The aim of this part of the work was to locate the biaxial strain in the (0001) plane for which the density of LiAu4 (R-3m) equals 15.470 g/cm³ within a tolerance of 0.005 g/cm³. The calculations were carried out with PBE in VASP 6.6.1. Since runs are possible only at -1.5, -1, -0.5 and 0 %, the answer is restricted to these values.

An initial calculation at 0 % yields 15.405 g/cm³. It is known that stretching a crystal usually lowers its density. As the current result was too low, this pointed to -1 % as the next setting, and the run there gave 15.471 g/cm³.

This is close enough to the target of 15.470 g/cm³ to fall within the tolerance, which ended the search. If one interpolates between the runs, the target of exactly 15.470 g/cm³ is reached near -0.985 %.